### Selecting from crystals of space group Cm that contain carbon by bulk modulus

The question is which of 14 crystals of space group Cm that contain carbon has a bulk modulus of 83.99 GPa, within 7.00 GPa. The bulk modulus is calculated for one candidate at a time with PET-MAD-S 1.6 in UPET 0.3.1. For each candidate, the formation energy is already known from earlier calculations:

| candidate | formation energy (eV/atom) |
|---|---|
| Ta2V3CN4 | -1.18 |
| ZrHf5C3N3 | -1.59 |
| Zr4HfC2N3 | -1.68 |
| NbMoSi3C5 | 0.13 |
| Si7GeSn3C3 | 0.51 |
| SiGe6Sn4C | 0.25 |
| Ge2Sn3C | 0.42 |
| Si2C | 0.21 |
| Si4SnC5 | -0.06 |
| Si4GeC5 | -0.20 |
| Si3Ge3C | 0.22 |
| ZrHf5CN5 | -1.83 |
| TaSi4Ge4C | 0.31 |
| Zr3Ti3C2N4 | -1.67 |

Among crystals of space group Cm that contain carbon, a higher formation energy has mostly gone with a lower bulk modulus in earlier results. The choice of candidates follows this trend.

First in line is Si3Ge3C, whose bulk modulus is 95.70 GPa. The value lies above the target, so the search turns to a higher formation energy and takes Ge2Sn3C, at 0.42 eV/atom. This gives 65.30 GPa. From a linear estimate through the last two results, the target lies near a formation energy of 0.30 eV/atom. The closest remaining candidate is TaSi4Ge4C, at 0.31 eV/atom, which gives 87.88 GPa. Here the search stops, since this crystal meets the target within the tolerance.